**Determination of the biaxial strain in the (0001) plane at which GaInO3 (R3c) attains a target minimum direct gap**

The biaxial strain in the (0001) plane at which the minimum direct gap of GaInO3 (R3c) reaches 1.37 eV, within 0.03 eV, was sought by calculations at the PBEsol level with VASP. No runs can be carried out except at -3, -1.5, 0, +1.5 and +3 %.

The first run, at -3 %, gave 1.92 eV. A value above the target was obtained in the first run, which used a setting at one end of the range. The search is therefore continued on the one remaining side, with -1.5 %. The result is 1.85 eV. The target was approached but not reached. The setting was therefore advanced to 0 %, which gave 1.75 eV.

Although the change was in the right direction, it was insufficient. A run at +1.5 %, further on, yielded 1.59 eV. A linear estimate from the two most recent runs gives about +3.6 %. Since +3 % is the nearest available setting, it was used. The result was 1.38 eV. The tolerance is met, and the search is concluded with five runs in total.

The following table lists every run in the sequence in which it was carried out.

```
strain (%)  minimum direct gap (eV)
-3                             1.92
-1.5                           1.85
0                              1.75
1.5                            1.59
3                              1.38
```